Which of these 13 crystals that contain cadmium has an effective hole mass of 1.259 mₑ, give or take 0.040 mₑ? We go through them one by one, computing the effective hole mass with TASK in GPAW 26.7.0. Before any of this, the structures had been relaxed with a different method, r2SCAN.

The earlier calculations give us the minimum direct gap of every candidate, as the table shows:

```
candidate    structure  minimum direct gap (eV)
MgCdO2            Pmmn                      3.1
Ga2CdSiAs4       I-42m                      1.3
Zn2CdTeSe2        P3m1                      1.1
BeCdSeS           Pmm2                      3.0
Ga2CdSnAs4       I-42m                      0.7
CdHg2Se2S         Imm2                      0.7
ZnCdSeS           P3m1                      2.3
Ga2CdGeAs4       I-42m                      0.9
CdCuAgSnSe4        I-4                      0.4
MgCdSeS           Pmm2                      3.3
CdP2            P2_1/c                      1.2
MgHfCdGeO6          R3                      4.7
Cd2SiGeN4          I-4                      2.6
```

Among earlier results for crystals that contain cadmium, those with a larger minimum direct gap mostly have a larger effective hole mass, so that is what guides the choice here.

First up is BeCdSeS, which gives 0.469 mₑ. The value is too low. The next choice is therefore MgHfCdGeO6, which has a larger minimum direct gap of 4.7 eV, and its result is 1.935 mₑ. The result is too high, so a crystal with a smaller minimum direct gap comes next: MgCdO2, with a minimum direct gap of 3.1 eV. It gives 1.280 mₑ. That settles it: this crystal is the one we were looking for.